# Screening crystals of four elements for a wanted effective electron mass

We look among 12 crystals of four elements for an effective electron mass of 0.391 mₑ within 0.030 mₑ, calculating one candidate after another with mBJ in VASP. The geometries come from an earlier relaxation with PBEsol.

Known minimum direct gaps of the candidates, from earlier calculations:

| candidate | structure | minimum direct gap (eV) |
|---|---|---|
| MgZnHgS3 | P3m1 | 2.010 |
| HfSnPb2O6 | I4mm | 3.754 |
| Mg3ScGaO6 | R3m | 4.659 |
| Hf2TiSiO8 | I-4m2 | 4.828 |
| ZrSnPb2O6 | I4mm | 3.698 |
| AlGa3In2Sb6 | Cm | 0.626 |
| AlGaInSb3 | P3m1 | 0.511 |
| Mg2ZnCdS4 | R-3m | 2.883 |
| LiZnPTe4 | I-4 | 1.441 |
| MgZnCdS3 | P3m1 | 2.663 |
| Mg4Te2SeS | P3m1 | 2.899 |
| TiSnPb2O6 | I4mm | 3.011 |

For crystals of four elements, earlier results link a larger minimum direct gap mostly to a larger effective electron mass. The next candidate is picked accordingly.

The first candidate is MgZnHgS3, with an effective electron mass of 0.283 mₑ.

Too low. Next is MgZnCdS3, whose minimum direct gap is larger (2.663 eV). Result: 0.320 mₑ.

A linear estimate places the target near a minimum direct gap of 3.916 eV. Of the remaining candidates, HfSnPb2O6 (3.754 eV) is closest and yields 0.373 mₑ.

So this crystal is the one sought.